The question to be answered is at which thickness of a film with (110) faces the surface energy of CdO (zinc blende) reaches 0.576 J/m², within 0.007 J/m². It is answered by calculations with MACE-MPA-0 in MACE. Calculations can be carried out at the following settings only: 3.6, 7.3, 10.9 and 14.6 Å.

A starting value of 0.706 J/m² is obtained at 7.3 Å. The value exceeds the target, but one run does not show which way to go. A further run at 10.9 Å is made, and 0.710 J/m² is obtained. As the last step led away from the target, the next run is placed on the other side, at 3.6 Å, giving 0.580 J/m². The required value, 0.576 J/m², is reproduced within the tolerance, and the search is concluded.